The question here is which of 12 films that contain silicon has a work function of 3.59 eV, to within 0.05 eV. I calculated the work function of the candidates one after another with PBE, using GPAW 26.7.0. The mean nearest-neighbour distance of every candidate is known from earlier calculations and is given in the following table.

| candidate | crystal structure | film | mean nearest-neighbour distance (Å) |
|---|---|---|---|
| TiRuSi(001) | Pnma | 7.2 Å | 2.44 |
| Pt2W5Si5Ge3(100) | – | 8 Å, Pt at the surface | 2.60 |
| TiSi(010) | Cmmm | 8.4 Å | 2.64 |
| HfTiSi2(010) | Pmc2_1 | 5.1 Å | 2.52 |
| TiVSi4(010) | P2_1/m | 3.6 Å | 2.44 |
| Co2NiSi6(100) | Immm | 3.8 Å | 2.30 |
| Ni2SiGe(100) | P2_1 | 9.3 Å | 2.35 |
| SiC(10-10) | NiAs type | 10.0 Å | 2.00 |
| ZrBeSi(11-20) | P6_3/mmc | 9.3 Å | 2.37 |
| Si3C(100) | Fmm2 | 5.1 Å | 1.89 |
| PdPtSi4(11-20) | R-3m | 8.7 Å | 2.50 |
| TiPdSi2(100) | Pmn2_1 | 5.9 Å | 2.51 |

Among films that contain silicon, a larger mean nearest-neighbour distance has in earlier calculations mostly gone together with a smaller work function, and I relied on this to choose the next candidate. The first candidate was TiVSi4(010), for which I obtained a work function of 4.42 eV. That is too high. Moving to a larger mean nearest-neighbour distance, I calculated TiSi(010), whose mean nearest-neighbour distance is 2.64 Å, and found 3.60 eV. This crystal is therefore the one I was looking for.